Selecting among crystals that contain arsenic by effective hole mass

The search covers 10 crystals that contain arsenic and stops at one whose effective hole mass is 0.230 mₑ, within 0.007 mₑ. Calculations use LDA in CP2K, one candidate per run.

Values of the minimum direct gap, known from earlier calculations, are available for every candidate:

\begin{tabular}{lr}
\hline
candidate & minimum direct gap (eV) \\
\hline
Ga4AsP3 (I-42m) & 1.360 \\
Ga3AsP2 (Cm) & 0.994 \\
Al7As5P2 (R3m) & 2.128 \\
GaInAsP (P-4m2) & 0.320 \\
Al2InAs3 (Imm2) & 1.120 \\
Al4Sb3As (P-43m) & 1.087 \\
YAlGa2As4 (Pm) & 0.706 \\
Al4Bi2SbAs (P-42m) & 0.594 \\
AlBSbAs (R3m) & 1.412 \\
Al2InSb2As (Cm) & 0.650 \\
\hline
\end{tabular}

The choice of candidate follows a trend from earlier results for crystals that contain arsenic: where the minimum direct gap is larger, the effective hole mass is mostly larger as well.

Calculation of Al2InAs3 comes first and gives 0.180 mₑ.

The result lies below the target. Next is Ga4AsP3, whose minimum direct gap of 1.360 eV is larger, and the calculation gives 0.171 mₑ.

The rule of thumb fails for Ga4AsP3, whose result is further from the target. Other factors besides minimum direct gap play a part, and the search continues. Since the value is below the target, a crystal with a larger minimum direct gap is chosen next. This is AlBSbAs, at 1.412 eV, and it gives 0.232 mₑ.

This crystal is the one that was looked for, and the search ends after three runs.